### Locating a wanted surface energy among films that contain zinc

The question addressed here is which of 11 films that contain zinc has a surface energy of 0.274 J/m², within 0.030 J/m². The surface energy is calculated with SevenNet-0 in SevenNet for one candidate at a time. As a starting point, the table below collects the mean nearest-neighbour distance of each candidate, as obtained in earlier calculations.

```
candidate,crystal structure,film,mean nearest-neighbour distance (Å)
ZnCoSO(11-20),P3m1,3.4 Å,1.98
Mg3Zn2O5(100),C2/m,4.4 Å,1.90
ZnGeN2(11-20),R3m,4.8 Å,1.85
MgZnTe2(11-20),R3m,8.8 Å,2.68
ZnSb(010),Pbca,7.8 Å,2.60
ZnSnP2(110),I-42d,4.0 Å,2.39
MgZn3O4(010),Cm,6.6 Å,1.93
MgZn2O3(010),Imm2,4.8 Å,1.91
LuZnCuAs2(11-20),P3m1,6.0 Å,2.51
ZnCuSe2(11-20),R3m,7.9 Å,2.39
ZnSiP2(110),I-42d,9.6 Å,2.26
```

Among films that contain zinc, a larger mean nearest-neighbour distance has mostly gone together with a lower surface energy in earlier results, which provides a guide for the search.

The first candidate is LuZnCuAs2(11-20), and its surface energy is calculated to be 0.819 J/m². With the value too high, the next choice is MgZnTe2(11-20), which has a larger mean nearest-neighbour distance of 2.68 Å and gives 0.254 J/m². The search therefore ends with this crystal, which matches the target of 0.274 J/m² after two runs.